## Reaching a set basal-plane product of resistivity and mean free path in In2Au (antifluorite) by varying the strain along [001] under uniaxial stress

The question is which strain along [001] under uniaxial stress gives In2Au (antifluorite) a basal-plane product of resistivity and mean free path of 11.210 ×10⁻¹⁶ Ω m², to within 0.008 ×10⁻¹⁶ Ω m². I answered it with PBEsol calculations in GPAW 26.7.0. Runs are only available at -1, -0.5, +0.5 and +1 %.

A first run at -0.5 % gives 11.068 ×10⁻¹⁶ Ω m². That falls short, and the direction isn't clear from one run. At -1 % I get 11.006 ×10⁻¹⁶ Ω m². The last two runs, joined by a straight line, put the target near +0.65 %. The closest available, +0.5 %, gives 11.195 ×10⁻¹⁶ Ω m². Right direction, but not far enough, so next is +1 %: 11.215 ×10⁻¹⁶ Ω m². That is close enough, so the search stops after four runs.